The question here is which pressure brings the lattice parameter c of LiZn4Bi2P (P4/mmm) to 11.56 Å, within 0.01 Å. I ran PET-MAD-S 1.6 in UPET to find it. The available runs cover 0, 1.5, 3 and 4.5 GPa and nothing in between.

At 4.5 GPa the result is 11.47 Å. With the value too low, I used what is known from physics: pressure usually shortens the lattice parameters. That pointed me to 3 GPa, and the run gave 11.50 Å.

By a linear estimate from the last two runs, the target lies near 0.0 GPa. I run the closest available setting, 0 GPa, and get 11.67 Å. Drawing a straight line through the last two results puts the target at about 1.9 GPa. At 1.5 GPa, the nearest setting I can use, the result is 11.56 Å. That is close enough, so no further runs were needed.